We sought the biaxial strain in the (110) plane at which the volume per atom of SiO2 (Fd-3m) reaches 17.30 Å³, within 0.04 Å³, using PBE calculations in VASP 6.6.1. Only the settings -2, -1, 0, +1 and +2 % are accessible in the present set of runs.

Our initial setting of +1 % gives 17.51 Å³. At this stage the result was too high. It is known that stretching a crystal usually gives it more volume, so -1 % was chosen next, giving 17.11 Å³. The linear estimate from the last two runs is about 0.0 %. Choosing the nearest setting, 0 %, gives 17.31 Å³. No further settings were tried, as this value falls within the tolerance. The search thus required three runs.